# Films that contain tin selected by work function

Which of 11 films that contain tin has a work function of 3.944 eV, to within 0.020 eV? The work function is obtained candidate by candidate from PBEsol calculations in the unnamed code.

From earlier calculations, the candidates have the following values of mean nearest-neighbour distance.

| candidate | crystal structure | film | mean nearest-neighbour distance (Å) |
|---|---|---|---|
| Ge3Sn2Pb3(0001) | – | 11 Å, Ge at the surface | 2.96 |
| NiAg2Sn(100) | P4/nmm | 8.3 Å | 2.64 |
| PdPt2Sn6(10-10) | P-3m1 | 7.9 Å | 2.70 |
| AuSn4(001) | Ccce | 13.0 Å | 2.78 |
| InIrSn(110) | – | 9 Å, Sn at the surface | 2.69 |
| GeSn(100) | C2/m | 10.7 Å | 2.71 |
| TiCu3Sn2(10-10) | – | 11 Å, Ti at the surface | 2.51 |
| Pd3Sn(311) | Cu3Au type | 4.8 Å | 2.64 |
| In5Sn(10-10) | R32 | 8.2 Å | 3.15 |
| Mg3Ag3Sn2(0001) | – | 10 Å, Ag at the surface | 2.87 |
| Si3GeSnC3(11-20) | R3m | 5.0 Å | 1.93 |

Earlier results for films that contain tin show that those with a larger mean nearest-neighbour distance mostly have a smaller work function. This trend guides the choice of candidates. The search begins with TiCu3Sn2(10-10), whose work function comes out as 4.814 eV. As the result exceeds the target, the next candidate has a larger mean nearest-neighbour distance. This is In5Sn(10-10), at 3.15 Å, which gives 3.948 eV. This crystal thus meets the target of 3.944 eV within the tolerance and ends the search after two runs.